Among 13 crystals that contain magnesium, a crystal with a band gap of 10.0 eV, within 0.4 eV, was sought. Candidates were calculated one after another using G0W0@PBE in ABINIT 10.8.3. These calculations started from structures that had already been relaxed with PBE.

Each candidate is listed below with its mean atomic mass, which was known before the search.

| candidate | structure | mean atomic mass (u) |
|---|---|---|
| MgZnSeS | Pmm2 | 50.18 |
| MgZnO2 | P3m1 | 30.42 |
| MgZnCdS3 | P3m1 | 49.71 |
| MgF2 | fluorite | 20.77 |
| K2Mg2BiSb | P4mm | 76.26 |
| MgZn2O3 | P3m1 | 33.84 |
| Rb2Mg2BiSb | P4mm | 91.71 |
| SrMg2As2 | P-3m1 | 57.21 |
| BaMg2Bi2 | P-3m1 | 120.78 |
| CaMg2Bi2 | P-3m1 | 101.33 |
| MgZnSe2 | P-4m2 | 61.91 |
| CaMg2Sb2 | P-3m1 | 66.44 |
| CaMgF4 | Cmmm | 23.40 |

For crystals that contain magnesium, earlier results indicated that band gap mostly fell as mean atomic mass rose, with a higher mean atomic mass giving a smaller band gap. Candidates were chosen accordingly.

The search began with MgZnSeS, whose band gap came out as 3.1 eV.

Being too low, the value called for a crystal with a lower mean atomic mass. MgF2, at 20.77 u, was chosen and gave 10.1 eV.

This crystal met the tolerance, and the search ended with it. In total, two runs were made.